Which biaxial strain in the (001) plane gives Zn2SeS (P-4m2) the wanted mean nearest-neighbour distance?

For Zn2SeS (P-4m2), the task is to find the biaxial strain in the (001) plane at which the mean nearest-neighbour distance comes to 2.3952 Å, give or take 0.0010 Å. The runs were done with CHGNet 0.3.0 in the chgnet package. Keep in mind that we can only run the calculations at -1, 0, +1 and +2 %, so the answer has to be one of those settings.

Starting at −1 %, the value is 2.3892 Å. The current result is too low, and stretching a crystal usually moves its atoms apart. Putting those two together, the next setting to try was 0 %. It gave 2.3958 Å. Since this is within the tolerance, the search is finished, with two runs in total.